## Tuning the density of Zn3HgTe2S2 (P3m1) by biaxial strain in the (0001) plane

My aim in this section is to find the biaxial strain in the (0001) plane at which Zn3HgTe2S2 (P3m1) attains a density of 5.97 g/cm³, to within 0.01 g/cm³. The calculations were done with Stillinger-Weber, using LAMMPS. The available data are limited to the settings -1.5, -1, -0.5 and 0 %.

I started the search at 0 %, where the value comes out as 5.91 g/cm³. The value so far is too low. Since stretching a crystal usually lowers its density, I move to -1 %, which gives 5.97 g/cm³. With this result inside the tolerance, no further runs are needed. The search took two runs.